## Adjusting biaxial strain in the (0001) plane to reach a target band gap in LaCl3 (P6_3/m)

The question is at which biaxial strain in the (0001) plane the band gap of LaCl3 (P6_3/m) reaches 4.049 eV, within 0.004 eV. Calculations with PBEsol in Quantum ESPRESSO 7.5 are used to answer it. The accessible settings are limited to -4.5, -3, -1.5 and 0 %, and the answer is therefore confined to these values.

A first calculation was made at -4.5 %. It gave 4.059 eV.

Because the first run was made at the extreme setting and its result was too high, the search can proceed in one direction only. The run at -3 % followed and gave 4.038 eV. No available setting gives a result within the tolerance. The two settings on either side of the target of 4.049 eV are -4.5 % and -3 %, and the closer of them is -4.5 %, which gave 4.059 eV. Linear interpolation between their results indicates a setting of about -3.8 %.